### Looking for a target maximum atomic spin moment among crystals that contain zinc

Goal: among 13 crystals that contain zinc, find one whose maximum atomic spin moment is 2.47 μB, allowing 0.20 μB either way. We run PBEsol in VASP for one candidate at a time.

Here is the volume per atom of each candidate, taken from earlier calculations.

| candidate | volume per atom (Å³) |
|---|---|
| MnZnCd2O4 (P3m1) | 14.24 |
| ZnCuGe2O6 (R3) | 9.87 |
| ZnFeO2 (P-6m2) | 11.39 |
| ZnCoO3 (R-3) | 9.32 |
| GdZn2 (cubic Laves) | 18.53 |
| MnZn5O6 (P3m1) | 12.06 |
| ZnCr4FeS8 (F-43m) | 17.07 |
| NdZn2Si2 (I4/mmm) | 17.28 |
| MnZnO2 (P3m1) | 12.48 |
| Zn2Re2O7 (Fd-3m) | 11.55 |
| EuZn2AsP (P3m1) | 19.78 |
| ZnCr2S4 (spinel) | 17.22 |
| Mn6ZnGeC2 (P4/mmm) | 10.69 |

For crystals that contain zinc, earlier results suggest that the volume per atom and the maximum atomic spin moment tend to rise together: a larger volume per atom mostly means a larger maximum atomic spin moment. That guides which candidate to try.

The first candidate is MnZnO2, and its maximum atomic spin moment comes out as 4.33 μB. To bring the value down, we choose a crystal with a smaller volume per atom, namely ZnCuGe2O6 (9.87 Å³). The result is 0.62 μB. From the last two results, a straight line suggests a volume per atom of about 11.17 Å³. Among the remaining crystals, ZnFeO2 with 11.39 Å³ is closest. It gives 3.58 μB. Drawing a straight line through the last two points, the target should be near a volume per atom of 10.82 Å³. We take Mn6ZnGeC2 (10.69 Å³), the nearest one left, and get 2.12 μB. After four runs, the search ends without a hit. The results and the search rule point to a volume per atom between 10.69 Å³ and 11.39 Å³ for the crystal we are after, and no candidate left on the list sits there. Closest result: Mn6ZnGeC2, with 2.12 μB.